### Which of the crystals that contain silicon has the wanted band gap

The task is to find, among 11 crystals that contain silicon, one with a band gap of 2.8 eV ± 0.2 eV. Candidates are calculated one by one with AM05 in ABINIT 10.8.3. The structures were not relaxed with the method used here. They were relaxed with PBE first. For all candidates the mean atomic mass is known in advance.

\begin{tabular}{lr}
\hline
candidate & mean atomic mass (u) \\
\hline
TaSiC2 (P3m1) & 58.3 \\
CrSi2 (P6\_422) & 36.1 \\
Si9C (I-4) & 26.5 \\
SiC (wurtzite) & 20.0 \\
WMoSi4 (Cmmm) & 65.4 \\
Si9Pb (I-4) & 46.0 \\
Zr2HfSi3C6 (P31m) & 43.1 \\
SiO2 (rutile) & 20.0 \\
TiTaSi4 (F222) & 56.9 \\
Si3N4 (I-43d) & 20.0 \\
Li6MoSiO8 (Pm) & 18.4 \\
\hline
\end{tabular}

Earlier results for crystals that contain silicon show that a higher mean atomic mass mostly goes with a smaller band gap. This guides the choice among the candidates. The first calculation, for Si9C, gives 0.7 eV. Since this falls short of the target, the search moves to a lower mean atomic mass. SiC has 20.0 u and gives 2.2 eV. That is too low. The next candidate has a lower mean atomic mass. It is Li6MoSiO8, at 18.4 u, and it gives 2.7 eV. This crystal meets the target of 2.8 eV. The search stops here.